Finding the biaxial strain in the (0001) plane that gives Mo2TeSe3 (P3m1) a chosen mean nearest-neighbour distance

At what biaxial strain in the (0001) plane does the mean nearest-neighbour distance of Mo2TeSe3 (P3m1) reach 2.5705 Å, to within 0.0010 Å? We answer this with calculations using PET-OMat-S+D3(BJ) in UPET 0.3.1. We can carry out runs at -1.5, -0.75, 0, +0.75 and +1.5 % and at no other settings.

The first run, at 0 %, gives 2.5606 Å. So far the value is too low. Physics gives a clear hint here: stretching a crystal usually moves its atoms apart. Following that hint, we move to +0.75 % and obtain 2.5657 Å. A straight line through the last two runs reaches the target at about +1.46 %. The nearest setting available is +1.5 %, which gives 2.5711 Å. This result lies within the tolerance, which completes the search.